Finding the biaxial strain in the (0001) plane that gives GaIn3Te2Se2 (P3m1) the wanted mean nearest-neighbour distance

The goal is a mean nearest-neighbour distance of 2.7222 Å, within 0.0010 Å, for GaIn3Te2Se2 (P3m1). The setting to adjust is the biaxial strain in the (0001) plane, and each run uses PBE+D3(BJ) in VASP. Keep in mind that calculations are possible at -1.6, -0.8, 0, +0.8 and +1.6 % only.

At -1.6 %, the first run gives 2.6977 Å.
So far the result is too low, and it is known that stretching a crystal usually moves its atoms apart. The search therefore continues with -0.8 % and obtains 2.7035 Å.
From a linear estimate based on the last two runs, the target lies near +1.78 %. The closest setting we can use is +1.6 %, giving 2.7222 Å.
Since this is within the tolerance, no further runs are needed. In total the search took three runs.